Search over pressure for a set minimum direct gap of Si5Ge (P3m1)

Si5Ge (P3m1): which pressure gives a minimum direct gap of 1.29 eV, to within 0.01 eV? Calculations with PBE in GPAW should answer this. We are restricted to 0, 1, 2, 3 and 4 GPa. Any other setting cannot be run.

Run 1, at 0 GPa, gives 1.14 eV. A value below the target at the end of the range leaves only one direction open. The run with 1 GPa comes next and gives 1.18 eV. Drawing a straight line through the last two points puts the target near 3.8 GPa. The closest setting on offer is 4 GPa. Result: 1.29 eV. This is close enough to 1.29 eV, so the search ends here, after three runs.